Goal: a formation energy of -0.50 eV/atom, to within 0.10 eV/atom. The candidates are 12 crystals that contain neodymium. PBE+U calculations in VASP are run for one at a time.

The table lists the known mean atomic mass of each candidate:

| candidate | structure | mean atomic mass (u) |
|---|---|---|
| CaNdMn2O6 | Pmn2_1 | 39.02 |
| NdHoNi2O6 | P4/mmm | 52.25 |
| Nd3GdFe3Si8 | Pmm2 | 65.48 |
| NdGdFe12P7 | P-6 | 56.59 |
| NdGdCd2Rh2 | Pnma | 122.02 |
| LaNdCo2O6 | Pmc2_1 | 49.70 |
| Nd8Co4O17 | C2 | 57.30 |
| NdMn5Cu2O12 | Immm | 36.90 |
| Nd4GdRu8Pb15 | Pm | 166.10 |
| NdEuTbO4 | Pnma | 74.16 |
| Nd2EuZn11 | Immm | 82.83 |
| KNdV3O8 | R-3 | 35.70 |

We can use a trend here. Earlier results for crystals that contain neodymium show that the formation energy is mostly higher where the mean atomic mass is higher. This points to the next candidate.

Candidate one is Nd8Co4O17. Its calculated formation energy is -2.96 eV/atom. Below target, so the search turns to a higher mean atomic mass. NdGdCd2Rh2 has 122.02 u and gives -0.55 eV/atom. The result matches -0.50 eV/atom within the tolerance. The search among the crystals stops here.